The share of Nb replaced by V at which TaNb3P4 (Cm) reaches the target density

For TaNb3P4 (Cm), the density is to be brought to 7.53 g/cm³, within 0.04 g/cm³, by varying the share of Nb replaced by V. Calculations with SevenNet-l3i5 in SevenNet supply the values. No setting other than 0, 33.3, 66.7 and 100 % is available for a run.

A first calculation at 100 % yields 6.66 g/cm³.

A value too low at the extreme setting leaves settings on one side only. Of these, 66.7 % comes next. Its result is 6.94 g/cm³.

The direction was right and the step too short. At 33.3 %, further on, the value is 7.25 g/cm³.

A straight line through the last two runs reaches the target at about 3 %. The nearest available setting is 0 %, which gives 7.53 g/cm³.

With the target at 7.53 g/cm³, the result falls within the tolerance. The search therefore stops.